We want the share of Ni replaced by Pt that brings the maximum zone-centre vibration frequency of FeNi3 (Cu3Au type) to 230 cm⁻¹, with a tolerance of 5 cm⁻¹. To find it, we run calculations with r2SCAN in the unnamed code at several settings. Only the settings 0, 33.3, 66.7, 83.3 and 100 % are open to us, so we work with these.

Run one is at 0 % and yields 308 cm⁻¹. We began at one end of the range and got a value above the target. The search can only continue in one direction now. Trying 66.7 % gives 246 cm⁻¹. A straight line through the last two runs reaches the target at about 84 %. The nearest available setting is 83.3 %, and it gives 228 cm⁻¹. That is within the tolerance of the target, so no further runs are needed.